Target: an effective electron mass of 0.588 mₑ, within 0.040 mₑ, among 8 crystals that contain tin. Each candidate is calculated separately with PBEsol in VASP. For each candidate, the band gap from earlier calculations is as follows.

| candidate | structure | band gap (eV) |
|---|---|---|
| Mg4SnSe3S2 | R-3m | 0.873 |
| Si6SnC5 | P31m | 0.637 |
| Si2SnS6 | C2 | 1.451 |
| Na2CdSnSe3S | Cm | 0.822 |
| ZrTi2SnO8 | I-4 | 2.345 |
| ScTaSn2O6 | P4/mmm | 1.480 |
| K2SnCl6 | Fm-3m | 2.357 |
| Zr2SiSnO8 | Cmm2 | 2.786 |

For crystals that contain tin, earlier results indicate that the effective electron mass is mostly larger when the band gap is larger. This is used to select candidates.

Run 1: Zr2SiSnO8, effective electron mass 1.302 mₑ.

Above target, so the next choice is Na2CdSnSe3S, with a smaller band gap of 0.822 eV. It yields 0.185 mₑ.

From the last two results, a linear estimate places the target at a band gap of about 1.531 eV. The candidate nearest to this is ScTaSn2O6, with a band gap of 1.480 eV. It gives 0.234 mₑ.

The value is below the target. The next candidate, K2SnCl6, has a larger band gap (2.357 eV) and gives 0.440 mₑ.

Search ended without a match. From the results obtained and the search rule, the wanted crystal should have a band gap between 2.357 eV and 2.786 eV. No untried candidate falls in this interval. Closest result: K2SnCl6, with 0.440 mₑ.